This section searches for the biaxial strain in the (10-10) plane at which Ag (hcp) has a minimum optical phonon frequency of 64.8 cm⁻¹, within 0.8 cm⁻¹. The runs use EAM in LAMMPS 22 Jul 2025. The data set covers -1.2, 0, +1.2 and +2.4 % and no intermediate settings.

The first run, at +1.2 %, gives 71.3 cm⁻¹. This is too high, and one run does not show which way to go, so a second run follows at -1.2 %. It gives 80.1 cm⁻¹. A straight line through the last two runs reaches the target at about +3.0 %. The nearest available setting is +2.4 %, which gives 64.7 cm⁻¹. Since this lies within the tolerance of the target, no further runs are needed.